Aim: among 13 crystals of two elements, find one with a refractive index of 2.32, within 0.05. Candidates are calculated one by one with PBE in Quantum ESPRESSO. Before these calculations, each structure was relaxed with PBEsol. Candidates and their band gap from prior calculations:

```
candidate           band gap (eV)
BeF2 (P3_121)                 8.5
AlN (rock salt)               4.7
AlP (zinc blende)             1.6
MgS (rock salt)               2.8
AlN (wurtzite)                4.2
AgCl (rock salt)              0.9
BeTe (zinc blende)            1.9
BeF2 (fluorite)               6.5
BeF2 (rutile)                 9.1
TiO2 (I4_1/amd)               2.1
GaN (rock salt)               0.6
SrF2 (fluorite)               7.1
GaP (zinc blende)             1.6
```

Earlier results for crystals of two elements show that a larger band gap mostly goes with a lower refractive index. This guides the choice of the next candidate.

1. First run on BeF2 (fluorite): 1.59.
2. A smaller band gap should raise the result. Candidate MgS (2.8 eV) gives 2.33.

The target was 2.32, and this crystal meets it. Search stopped after two runs.